**A search among crystals that contain silicon for a wanted value of density**

Which of the 12 crystals that contain silicon has a density within 0.40 g/cm³ of 9.89 g/cm³? I calculated the candidates in turn with MACE-MPA-0, using MACE 0.3.16.

Below, the candidates are listed with their mean atomic mass, known in advance.

```
candidate	mean atomic mass (u)
Zn2SiH2O5 (Imm2)	24
Sr6SiGeO2 (Imm2)	66
Ni2Pt2Si3Ge (Pm)	83
HfSiO4 (P6_3mc)	45
TaWSi4 (P4/nmm)	80
ZnPt5Si (P4/mmm)	153
PdRuSi2 (Pmn2_1)	66
Pd2Ir2SiGe (P3m1)	116
In2Cd3SiO8 (Cm)	52
PtSi5SnC5 (P3m1)	43
Si4SnPbC4 (Imm2)	49
PdPtSiGe (P2_1/m)	101
```

Among crystals that contain silicon, a higher mean atomic mass has generally gone together with a higher density in earlier results. The selection here is guided accordingly.

The first candidate is TaWSi4, with a calculated density of 9.46 g/cm³. The value is too low. Moving to a higher mean atomic mass, the next candidate was Ni2Pt2Si3Ge, with 83 u, and it gave 9.73 g/cm³. The result agrees with 9.89 g/cm³, which identifies this crystal as the one sought.